For Sr2TiMnO6 (P4/mmm), we look for the pressure that gives a maximum atomic spin moment of 2.958 μB within 0.007 μB, using PBE+U calculations in GPAW. The crystal structures stem from an earlier relaxation with PBEsol. We restrict the calculations to the settings 0, 4, 8 and 12 GPa, since the setup admits no others.

The first run, at 0 GPa, gives 3.018 μB.

With the first setting at the edge of the range and its value too high, the search has only one direction to go. It proceeds to 4 GPa, which gives 2.957 μB.

This lies within the tolerance, and the search ends after two runs.